Calculations with PBEsol in VASP are used to find the pressure at which FeSi (P2_13) attains an elastic constant C44 of 189 GPa, to within 1 GPa. Calculations are available only at the settings 0, 4, 8, 12 and 16 GPa.

The opening run is made at 8 GPa and gives 177 GPa. The value is below the target, but one result cannot show how the setting should change. A second run at 12 GPa gives 184 GPa.

A straight line through the last two runs reaches the target at about 14.9 GPa. The nearest available setting is 16 GPa, which gives 190 GPa. The target of 189 GPa is thereby met within the tolerance, and the search ends after three runs.

The table below collects the runs described above in chronological order.

\begin{tabular}{lr}
\hline
pressure (GPa) & C44 (GPa) \\
\hline
8 & 177 \\
12 & 184 \\
16 & 190 \\
\hline
\end{tabular}